I look for a lattice parameter a of 4.0474 Å, within 0.0500 Å, among 14 crystals of the NiAs type. Each candidate is calculated separately with r2SCAN in VASP 6.6.1. I already have the mean atomic mass for each candidate. It is listed here:

| candidate | mean atomic mass (u) |
|---|---|
| ZnS | 49 |
| InBi | 162 |
| InAs | 95 |
| MnP | 43 |
| CoB | 35 |
| InSb | 118 |
| HfSe | 129 |
| MgBi | 117 |
| CrTe | 90 |
| RhTe | 115 |
| ZnTe | 96 |
| SnBi | 164 |
| PtSb | 158 |
| AlN | 20 |

For crystals of the NiAs type, I know from earlier results that the lattice parameter a is mostly larger when the mean atomic mass is higher. I pick candidates accordingly.

1. The first calculation, for InAs, gives 3.9835 Å.
2. Too low a result was obtained, and the next candidate, ZnTe, was picked for its higher mean atomic mass of 96 u. Its result is 4.0555 Å.

That matches 4.0474 Å, so the search ends here.